Which strain along [010] under uniaxial stress brings the uniaxial stress of WMo (Amm2) to 2.3 GPa, within 0.6 GPa? The answer is sought with PET-OMat-S in UPET 0.3.1. Calculations are available only at the following settings: -1.5, -0.75, +0.75 and +1.5 %.

Starting at −0.75 %, the run gives −3.0 GPa. The value so far is too low. Since more stretching needs more tensile stress, the next run moves to +0.75 %, which gives 2.7 GPa. That falls within the tolerance, which ends the search. It took two runs in total. Between the runs, an interpolation places 2.3 GPa at about +0.645 %.